We seek the pressure at which LaYAl2O6 (Imm2) has a change in volume per atom of −3.05 %, within 0.20 %. The calculations use SevenNet-0 in SevenNet. We can run the calculation at 3, 6, 9 and 12 GPa, and at no other setting.

First run: at 12 GPa, the value is −5.86 %. An extreme setting was tried first. The value there is too low. Only one direction is left open. Setting 9 GPa is run next. It yields −4.55 %. Draw a straight line through the last two points. It meets the target near 5.6 GPa. At 6 GPa, the closest setting, we get −3.15 %. This matches the target of −3.05 % within the tolerance. The search ends after three runs.